For Rb2Se (antifluorite), I'm looking for the thickness of a film with (110) faces that gives an electron affinity of 1.12 eV ± 0.01 eV, using PBE0@PBE in GPAW. Structures: relaxed earlier with r2SCAN, then used as they were. For this check, the available settings are 5.7, 11.5, 17.2 and 23 Å, so the answer has to come from one of those.

At 11.5 Å the result is 1.29 eV. The value is above the target, but one run says nothing about the slope. A second run at 23 Å gives 1.33 eV. The last step went the wrong way, so next is 5.7 Å, on the other side. It gives 1.12 eV. Good enough. The search ends here, after three runs in total.